Using PET-OMat-S in UPET, we look for the biaxial strain in the (0001) plane that brings the mean nearest-neighbour distance of BaCoO3 (P6_3/mmc) to 2.0881 Å, within 0.0010 Å. We're limited here, because the only settings available for a run are -1, 0, +1 and +2 %.

We start at 0 %, which gives 2.0807 Å.

The value so far is too low, and since stretching a crystal usually moves its atoms apart, the next setting to try is +1 %, which gives 2.0883 Å.

So we have hit the target of 2.0881 Å within the tolerance, and it took two runs in total.

Between the runs, an interpolation puts the exact value of 2.0881 Å at about +0.97 %.